Among 12 crystals of space group Fm-3m, which one has a band gap of 1.612 eV, to within 0.100 eV? Candidates are calculated one after the other with revTPSS in VASP 6.6.1. Values of the formation energy from earlier calculations are available for each candidate and are shown in the table below.

```
candidate  formation energy (eV/atom)
Ni6Cu2C                         0.026
Mg6SiTe2C                      −0.328
InPd7                          −0.243
Sr2ZnTeO6                      −2.060
Ba2ZrTiO6                      −3.233
TaCo6W                         −0.142
Mg2NbAlO6                      −2.351
Ca3Ga                          −0.103
Cs2TaNbO6                      −2.326
Ca3In                          −0.221
Ca2NbAlO6                      −2.936
Li2NbVO6                       −2.126
```

Among crystals of space group Fm-3m, a higher formation energy has mostly been found together with a smaller band gap in earlier results, and the search is directed accordingly.

1. Ba2ZrTiO6 is taken as the first candidate. The calculated band gap is 2.381 eV.
2. Being above the target, this result points to a crystal with a higher formation energy. Cs2TaNbO6, whose formation energy is −2.326 eV/atom, gives 1.609 eV.

With this result the search is complete after two runs. The crystal matches 1.612 eV within the tolerance.